The task: find the biaxial strain in the (11-20) plane at which LiTaO3 (R3c) has a band gap of 3.796 eV, to within 0.020 eV. Each run is an LDA calculation in SIESTA 5.4.2. Keep in mind that runs can be done at -2.4, -1.2, 0, +1.2 and +2.4 % and nowhere in between.

A first run at 0 % gives 3.703 eV. The result lies below the target. A second run at +2.4 % shows which way to go: it gives 3.475 eV.

A straight line through the last two runs reaches the target at about -1.0 %. The nearest available setting is -1.2 %, which gives 3.749 eV. The result moved toward the target but did not reach it. Going further, to -2.4 %, gives 3.829 eV. Neither -2.4 % nor -1.2 % lands within the tolerance, although their results lie on either side of 3.796 eV. Of the two, -2.4 % comes closest, with 3.829 eV. Linear interpolation suggests the target would be met at about -1.9 %.